This section records a search among 16 crystals with the wurtzite structure for one with a band gap of 1.9 eV, within 0.1 eV. Each candidate was calculated in turn with PBE0 in PySCF. Before the calculations, the crystal structures had been relaxed with PBE. Below, each candidate is listed with its known mean atomic mass.

| candidate | mean atomic mass (u) |
|---|---|
| HgSe | 140 |
| ZnS | 49 |
| AlP | 29 |
| CdTe | 120 |
| AlN | 20 |
| CdS | 72 |
| CdSe | 96 |
| AgCl | 72 |
| CuCl | 49 |
| GaP | 50 |
| GeSn | 96 |
| GaN | 42 |
| SiGe | 50 |
| SnC | 65 |
| SiC | 20 |
| CuI | 95 |

I relied on a trend seen in earlier results for crystals with the wurtzite structure: where the mean atomic mass is higher, the band gap mostly falls.

My first calculation was for SiC. The result is 4.0 eV. The result lies above the target, so the next candidate was CdS, with a higher mean atomic mass of 72 u. Its result is 2.6 eV. Since the result is too high, the next candidate has a higher mean atomic mass. I chose CuI (95 u), which gives 2.7 eV. The rule of thumb failed for CuI, whose result moved away from the target. The mean atomic mass is not the only factor, so I went on with the search. Since the result is too high, the next candidate has a higher mean atomic mass. I chose CdTe (120 u), which gives 2.0 eV. This is the crystal sought, with a value that matches 1.9 eV within the tolerance.